### Finding a crystal with a given maximum atomic spin moment among films that contain gold

PBE calculations in GPAW, done one candidate at a time, are used to find which of 12 films that contain gold has a maximum atomic spin moment within 0.10 μB of 3.11 μB. The density of states near the Fermi level of each candidate is known from earlier calculations and is listed in the table below.

| candidate | crystal structure | film | DOS within 0.2 eV of the Fermi level (states/eV per atom) |
|---|---|---|---|
| Co2Ni2AuPt(001) | – | 13 Å, Au at the surface | 1.292 |
| Fe2CuAuSb2(001) | – | 8 Å, Sb at the surface | 1.046 |
| CoCuAu(0001) | – | 13 Å, Au at the surface | 0.932 |
| CoAu(110) | P4/mmm | 5.9 Å | 1.566 |
| FeAu4(311) | – | 12 Å, Fe at the surface | 0.775 |
| Mg2MnAu(0001) | – | 8 Å, Mn at the surface | 0.499 |
| Fe2CuAuP2(001) | – | 8 Å, P at the surface | 1.081 |
| Ni2Au5Pd3(11-20) | – | 7 Å, Ni at the surface | 0.830 |
| NiAu(110) | P4/mmm | 10.4 Å | 1.403 |
| Fe2Au3(001) | – | 10 Å, Fe at the surface | 1.147 |
| CrAu4(110) | I4/m | 9.2 Å | 0.488 |
| CoAu4(311) | – | 12 Å, Co at the surface | 0.878 |

We can use a trend from earlier results for films that contain gold: those with a higher density of states near the Fermi level mostly show a smaller maximum atomic spin moment.

The search begins with CrAu4(110), for which the maximum atomic spin moment is 3.40 μB. The value is too high. Mg2MnAu(0001), whose density of states near the Fermi level is higher at 0.499 states/eV per atom, comes next and gives 3.96 μB. Contrary to the rule of thumb, Mg2MnAu(0001) takes us away from the target. More than the density of states near the Fermi level is at play, so the search continues. Since the result is above the target, the next candidate should have a higher density of states near the Fermi level. We choose Ni2Au5Pd3(11-20) (0.830 states/eV per atom), which gives 0.87 μB. This is too low, so we move to a crystal with a lower density of states near the Fermi level: FeAu4(311), with 0.775 states/eV per atom. It gives 3.07 μB. This crystal meets the target within the tolerance, and no further candidates need to be checked.